**Exercise: the strain along [0001] under uniaxial stress that gives PbTiO3 (R3m) a chosen density**

Find the strain along [0001] under uniaxial stress at which PbTiO3 (R3m) has a density of 8.28 g/cm³, within 0.01 g/cm³. The runs use PBEsol in VASP. Runs are possible only at -2, -1, 0, +1 and +2 %.

Run 1, at 0 %, gives 8.17 g/cm³. Because stretching a crystal usually lowers its density, a result that is too low calls for -1 % next. It gives 8.23 g/cm³. A straight line through the last two runs reaches the target at about -1.8 %. The nearest available setting is -2 %, which gives 8.28 g/cm³. This lies within the tolerance, so the search ends after three runs.

The complete sequence of runs is given in the table that follows.

```json
[
  {"strain (%)": 0, "density (g/cm³)": 8.17},
  {"strain (%)": -1, "density (g/cm³)": 8.23},
  {"strain (%)": -2, "density (g/cm³)": 8.28}
]
```